At which strain along [010] under uniaxial stress does the transverse strain of Al8Sb4As3P (C2) come to 0.526 %, within 0.060 %? We find out with MACE-MPA-0 in MACE 0.3.16. The runs exist for -1.5, -0.75, +0.75 and +1.5 %, and for no other settings.

We begin with +1.5 %. This gives -0.543 %. Our current result is too low. Because a crystal that is stretched in one direction usually shrinks across it, we choose -0.75 % next. That run gives 0.278 %. A straight line through the last two runs reaches the target at about -1.43 %. The nearest available setting is -1.5 %. It gives 0.563 %. This meets the target of 0.526 %. The search ends.